**Finding the right share of Cu replaced by Ni for a chosen mean nearest-neighbour distance in AlCu (C2/m)**

The goal is a mean nearest-neighbour distance of 2.430 Å for AlCu (C2/m), give or take 0.003 Å. The question is what share of Cu replaced by Ni gets there. We use PBEsol calculations in SIESTA to find out. Runs were possible at a fixed set of settings only. These were 0, 20, 60, 80 and 100 %.

A first calculation at 80 % gives 2.402 Å.

The result is below the target. We need a second point to learn the direction. At 60 %, we get 2.410 Å.

Right direction, too small a step. At 20 %, further on, the result is 2.432 Å.

That is within the tolerance, and the search ends.

To hit 2.430 Å exactly, the setting would be roughly 23.6 %, judging by interpolation between the runs.

For reference, the table shows each run from the search above, in the order they were made.

| share replaced (%) | mean nearest-neighbour distance (Å) |
|---|---|
| 80 | 2.402 |
| 60 | 2.410 |
| 20 | 2.432 |